At which strain along [110] under uniaxial stress does the band gap of ZrO2 (P4_2/nmc) come to 4.047 eV, within 0.006 eV? Calculations with PBE in VASP answer this. Results are available for -0.5, 0, +0.5 and +1 %, and nowhere in between.

A first calculation at 0 % yields 4.018 eV. One run cannot show the direction, and this one came out too low. The next run, at +1 %, gives 3.933 eV. A linear estimate from the previous two runs gives about −0.34 %. Next comes −0.5 %, the nearest available setting, with 4.047 eV. With the target of 4.047 eV met within the tolerance, the search ends.